Goal: among 16 crystals that contain selenium, find one with a bulk modulus of 30.61 GPa (tolerance 1.00 GPa). Each candidate is calculated separately in UPET at the PET-OMat-S level. From previous calculations, the mean nearest-neighbour distance of each candidate is listed below.

```
candidate	mean nearest-neighbour distance (Å)
MnAl4HgSe8 (F-43m)	2.575
Mg5TeSe2S2 (I-4m2)	2.564
ZrZnCu2Se4 (Aem2)	2.434
BaHg2SnSe4 (I222)	2.734
Hg5TeSe3S (Imm2)	2.707
MnCuSe2 (P3m1)	2.413
Zn5Te3Se2 (R3m)	2.562
SrAlGaSe4 (P4/nbm)	2.550
Cd5TeSe3S (Pm)	2.668
Ag3AsSe4 (I-42m)	2.513
Cd3Hg2SeS4 (R3m)	2.586
CuAg3P4Se4 (Pm)	2.306
Zn3HgSe2S2 (Cm)	2.443
Hg5TeSe2S2 (C222)	2.679
Mg2Zn5CdSe8 (R3m)	2.512
Li2SeS (P6_3mc)	2.481
```

Guide for the choice: in earlier results for crystals that contain selenium, a larger mean nearest-neighbour distance mostly comes with a lower bulk modulus. For MnAl4HgSe8, taken first, the bulk modulus is 63.51 GPa. The result is above target. Next comes BaHg2SnSe4, whose mean nearest-neighbour distance is larger at 2.734 Å, and it gives 29.92 GPa. Close enough to 30.61 GPa, so this crystal is the answer. Stopped after two runs.